For Li3Au (Fm-3m), which strain along [001] under uniaxial stress gives a c-axis Drude plasma energy of 6.039 eV within 0.005 eV? Calculations with r2SCAN in the unnamed plane-wave code answer this. Results can be obtained only for -3, -1.5, +1.5 and +3 %.

Start at +1.5 %. Result: 6.093 eV. The value is above target. To find the direction, we run at -1.5 %. Result: 6.038 eV. The result is close enough to 6.039 eV. The search ends here, after two runs.